Search for a target effective hole mass among crystals with the zinc-blende structure

The question is which of 8 crystals with the zinc-blende structure has an effective hole mass within 0.010 mₑ of 0.343 mₑ. PBE calculations in GPAW are done for one candidate at a time. The crystal structures had been relaxed with PBEsol before these calculations.

Values of the minimum direct gap from earlier calculations are available for the candidates and are summarised below.

| candidate | minimum direct gap (eV) |
|---|---|
| ZnO | 0.7 |
| GaP | 2.0 |
| BeS | 5.9 |
| BP | 3.5 |
| AlP | 3.2 |
| BeSe | 4.4 |
| SiC | 4.6 |
| InP | 0.7 |

The choice was guided by earlier results for crystals with the zinc-blende structure, in which a larger minimum direct gap mostly comes with a larger effective hole mass.

The search begins with InP, which gives 0.133 mₑ. Since the value is too low, the next candidate should have a larger minimum direct gap. BP (3.5 eV) is chosen and gives 0.280 mₑ. A straight line through the last two results puts the target at a minimum direct gap of about 4.7 eV. Of the candidates left, SiC comes nearest, with 4.6 eV, and it gives 0.505 mₑ. Too high a value calls for a smaller minimum direct gap. The next candidate, BeSe with 4.4 eV, gives 0.345 mₑ. The result matches the target of 0.343 mₑ, so this is the crystal sought. The search took four runs.